To identify which of 12 crystals of space group Cm has a volume per atom of 23.36 Å³ within 0.40 Å³, we compute the volume per atom of individual candidates sequentially with rev-vdW-DF2 in VASP. For every candidate, the mean atomic mass is available beforehand and is summarized in the table.

```
candidate   mean atomic mass (u)
Bi3SbSe4S2                   113
Sn8TeO7                       74
Co2NiBrCl5                    48
ZnPb3O4                       94
Sn7PbO8                       73
Sn2Te3S                      109
BaMnAsCl                      76
ZnGeO2                        43
W4TeSe4S3                    106
Ge8Se7S                       73
GeSn3Se4                      93
Si2Ge2Se7S                    66
```

Among crystals of space group Cm, previous calculations indicate that a higher mean atomic mass generally accompanies a larger volume per atom, and the selection is made accordingly. For the first candidate, ZnGeO2, the calculation yields 13.34 Å³. The value lies below the target. The next candidate, GeSn3Se4, has a higher mean atomic mass of 93 u and gives 27.13 Å³. The linear estimate based on the preceding two results gives a mean atomic mass of roughly 79 u. We therefore calculate BaMnAsCl (76 u), the closest remaining candidate, and obtain 28.87 Å³. For BaMnAsCl, the value departed from the target against expectation, so the mean atomic mass alone does not determine the outcome. The search proceeds nonetheless. With the result too high, Co2NiBrCl5 is selected for its lower mean atomic mass (48 u). Its calculated value is 20.47 Å³. Drawing a straight line through the last two points, the target corresponds to a mean atomic mass near 58 u. Of those left, Si2Ge2Se7S is closest at 66 u, and its result is 22.04 Å³. A linear estimate places the target at a mean atomic mass of about 81 u. Among the candidates still available, Sn8TeO7 (74 u) lies nearest and returns 23.17 Å³. This crystal is therefore the one sought, and the search ends after six runs.